We want to find the share of S replaced by Se at which HgS (zinc blende) has a mean nearest-neighbour distance of 2.63 Å, give or take 0.01 Å. The runs use LDA in CP2K 2026.2. The set of settings that can be run is fixed to 0, 25, 50, 75 and 100 %.

We start at 75 % and get 2.57 Å.

That is too low, and one run does not tell us which way to go, so we try 25 % next. It gives 2.54 Å.

Wrong direction. On the other side, at 100 %, the run gives 2.63 Å.

This meets the target within the tolerance. The search took three runs in total.